Finding the pressure that gives LiZnAs (half-Heusler) a chosen volume per atom

The pressure is adjusted until the volume per atom of LiZnAs (half-Heusler) lies within 0.06 Å³ of 16.32 Å³. Each run uses PET-OMat-S as implemented in UPET. Each calculation must use one of the settings 0, 1.5, 3, 4.5 and 6 GPa. Settings outside this list are not available.

The initial setting is 0 GPa. It gives 17.68 Å³. It is known that pressure lowers the volume per atom. With the current value too high, this fixes the side on which the next setting lies. The run at 1.5 GPa gave 17.24 Å³.

The last two runs suggest, by a linear estimate, a setting of about 4.6 GPa. The closest available one is 4.5 GPa. It gives 16.47 Å³. The result moved toward the target without reaching it. A run further along, at 6 GPa, gives 16.15 Å³. The search ends without a setting that meets the target. The results for the neighbouring settings 4.5 GPa and 6 GPa enclose the target of 16.32 Å³. Both lie outside the tolerance. The better of the two is 4.5 GPa, which gives 16.47 Å³. Interpolating linearly between them gives about 5.2 GPa for the target.

The table below lists every run described above, in the order in which it was made.

| pressure (GPa) | volume per atom (Å³) |
|---|---|
| 0 | 17.68 |
| 1.5 | 17.24 |
| 4.5 | 16.47 |
| 6 | 16.15 |